The search determines the pressure at which the change in volume per atom of Si2C3 (R3m) reaches -6.20 % to within 0.30 %, using PET-MAD-S 1.6 calculations in UPET 0.3.1. Results are available solely for 3, 6, 9 and 12 GPa.

Run one, at 6 GPa, gives -4.65 %. As the value is too high and the trend unknown, a second run at 9 GPa yields -6.30 %. This is within the tolerance of the target, and the search ends. Interpolation between the runs places the exact value of -6.20 % at about 8.82 GPa.